We search 12 crystals that contain strontium for a crystal with a bulk modulus of 34.61 GPa, accepting deviations up to 5.00 GPa. Each candidate is calculated separately with MACE-MPA-0 in MACE.

The following table lists the formation energy of each candidate, as known from earlier calculations.

| candidate | structure | formation energy (eV/atom) |
|---|---|---|
| SrZrO3 | cubic perovskite | -3.3514 |
| BaSrZrTiO6 | Pmm2 | -3.3087 |
| Sr2LaTaP4 | C2/m | -1.0270 |
| SrHfSe3 | cubic perovskite | -1.4509 |
| BaSrGa2As2 | Pm | -0.7223 |
| SrPtTeO6 | P312 | -1.6137 |
| BaSr2Nb3O9 | P4/mmm | -2.9139 |
| Sr2TiSnO6 | P4/mmm | -2.8064 |
| Sr2ZrNbO6 | P4/mmm | -3.1142 |
| Sr2RuSnO6 | C2/m | -2.1053 |
| SrTi3O6 | P4/mmm | -2.8320 |
| NaSrGa6 | P4/mmm | -0.1256 |

Earlier results for crystals that contain strontium show that those with a higher formation energy mostly have a lower bulk modulus, and this guides the choice of the next candidate. The calculation for Sr2RuSnO6, the first candidate, yields 140.84 GPa. Because the last result is too high, we move to NaSrGa6, whose formation energy of -0.1256 eV/atom is higher. The calculation yields 34.72 GPa. The crystal therefore matches the target within the tolerance and is the one the search was looking for.